Searching crystals that contain tungsten for a target formation energy

The aim is to find, among 11 crystals that contain tungsten, one whose formation energy comes to −0.42 eV/atom, within 0.03 eV/atom. I ran PBEsol in the unnamed plane-wave code for one candidate at a time. The table below lists the volume per atom of each candidate, taken from earlier calculations.

```
candidate	structure	volume per atom (Å³)
W2MoSi4Ge2	Fmm2	13.85
AlIr2W	P4/mmm	14.04
Ta2CrWN2	P4mm	11.53
NaW2S4	P2/m	18.79
Mn3WAs2P2	Pm	13.39
TiWGe	C2/m	15.93
TiWN	P4/nmm	11.71
V3Ga2WC2	P3m1	11.96
AlWAsC	P3m1	15.81
WSiGe	F222	14.14
ZrHf2WO8	P-4m2	10.61
```

I chose candidates using a trend from earlier results for crystals that contain tungsten. Within this group, a larger volume per atom is mostly accompanied by a higher formation energy. The first candidate was WSiGe. Its formation energy came out as −0.08 eV/atom. To bring the value down, I turned to a crystal with a smaller volume per atom. That was Mn3WAs2P2, at 13.39 Å³, which gave −0.41 eV/atom. Mn3WAs2P2 gives −0.41 eV/atom, close enough to −0.42 eV/atom. In total I needed two runs.